Question: at what pressure is the volume per atom of YScAlN3 (I4mm) equal to 12.010 Å³, within 0.040 Å³? Method: PBE calculations with VASP. Only the settings 0, 3, 6, 9 and 12 GPa are available for runs.

The first run, at 9 GPa, gives 11.439 Å³. So far the result is too low. We know that pressure lowers the volume per atom, so we move to 6 GPa and get 11.612 Å³. A straight line through the last two runs reaches the target at about -0.9 GPa. The nearest available setting is 0 GPa, which gives 12.009 Å³. This is within the tolerance, so the search stops here.